# Finding the pressure that gives WPb3O6 (Fm-3m) the wanted mean nearest-neighbour distance

To find out at which pressure the mean nearest-neighbour distance of WPb3O6 (Fm-3m) equals 2.1675 Å within 0.0010 Å, a series of r2SCAN runs was made in VASP. Keep in mind that results exist only at 0, 1.5, 3 and 6 GPa.

At 0 GPa, the first result is 2.1914 Å.

The value so far is too high. Since pressure usually brings the atoms closer together, the next setting to try is 1.5 GPa, which gives 2.1848 Å.

The last two points, joined by a straight line, hit the target at about 5.4 GPa. At 6 GPa, the nearest setting on offer, the result is 2.1671 Å.

This is close enough to the target of 2.1675 Å, and the search ends after three runs.